**Locating the pressure at which Sc2InN3 (Immm) attains a prescribed density**

This section follows a search for the pressure that gives Sc2InN3 (Immm) a density of 5.73 g/cm³, within 0.01 g/cm³, the density being calculated with PBE in VASP 6.6.1. The search is confined to the settings 0, 2, 4 and 6 GPa, since these are the only ones at which a run can be made.

At 0 GPa, the starting point, the result is 5.67 g/cm³. It is known that pressure raises the density. With the current value too low, this fixes the side on which the search must continue, and the run with 4 GPa returned 5.79 g/cm³.

On a linear estimate based on the last two runs the target lies at roughly 2.0 GPa. Of the settings available, 2 GPa comes closest, and there the result is 5.73 g/cm³. That is close enough to 5.73 g/cm³, so no further run is needed.

The runs described above are collected in the following table in the order in which they were carried out.

| pressure (GPa) | density (g/cm³) |
|---|---|
| 0 | 5.67 |
| 4 | 5.79 |
| 2 | 5.73 |